## Screening crystals that contain gallium for a target band gap

Which of 11 crystals that contain gallium has a band gap of 0.992 eV, to within 0.100 eV? Each candidate is calculated in turn with rSCAN in GPAW 26.7.0. Before these calculations, the structures had been relaxed using PBEsol. The candidates are listed below with their mean atomic mass, which is already known.

```
candidate          mean atomic mass (u)
ScGa2InO6 (R3)                    39.52
Ga3In2N5 (C2)                     50.88
GaIn2Sb2As (P3m1)                102.97
Al3Ga2InSb6 (Cm)                  88.81
AlGa7Ag4 (Amm2)                   78.88
Ga3AlN4 (P-43m)                   36.52
Ga3In3AsP5 (Cm)                   65.29
GaB12C2 (R-3m)                    14.90
GaAlAs2 (P3m1)                    61.64
Ga2InAs3 (C222)                   79.84
InGaZnO4 (R3m)                    44.85
```

Earlier results for crystals that contain gallium show that those with a higher mean atomic mass mostly have a smaller band gap, which guides the choice of candidate. The first calculation, for Ga3In2N5, gives a band gap of 1.123 eV. This is too high, so a crystal with a higher mean atomic mass is tried next: GaAlAs2, whose mean atomic mass is 61.64 u. It gives 1.202 eV. For GaAlAs2 the result moves away from the target, which shows that the mean atomic mass does not decide everything. As the result is too high, the search moves to a higher mean atomic mass, choosing Ga3In3AsP5 (65.29 u). This gives 1.043 eV. This is the crystal that matches 0.992 eV, so the search finishes here.